I wanted to find which of 13 crystals of space group P4/mmm that contain nitrogen has a Fermi velocity of 10.118 ×10⁵ m/s, within 0.200 ×10⁵ m/s, calculating the Fermi velocity for one candidate at a time with LAK in VASP 6.6.1. The crystal structures were relaxed beforehand with PBEsol.

For every candidate, the mean atomic mass was known beforehand. It is listed below.

```
candidate  mean atomic mass (u)
Ta2CN                     96.98
TiCrCN                    31.47
VCrCN                     32.24
HfNbN2                    74.85
TiMoN2                    42.96
Na2AgN                    41.96
HfCrCN                    64.13
ZrNbN2                    53.04
ZrWN2                     75.77
HfTiN2                    63.59
ZrTiN2                    41.78
Nb2CN                     52.96
HfTaN2                    96.86
```

I guide the choice by a trend seen in earlier results for crystals of space group P4/mmm that contain nitrogen: those with a higher mean atomic mass mostly have a higher Fermi velocity.

I started with ZrTiN2 and obtained 7.648 ×10⁵ m/s.

The result is below the target. Next came HfTiN2, with a higher mean atomic mass of 63.59 u, which gave 7.810 ×10⁵ m/s.

To bring the value up, I picked ZrWN2, with a higher mean atomic mass (75.77 u), and got 6.222 ×10⁵ m/s.

Against the rule of thumb, ZrWN2 moved away from the target. Since the mean atomic mass does not decide everything, I carried on. Since the value falls short of the target, I took Ta2CN, whose mean atomic mass is higher at 96.98 u. The result was 10.202 ×10⁵ m/s.

That matches the target of 10.118 ×10⁵ m/s within the tolerance, so this is the crystal I was after.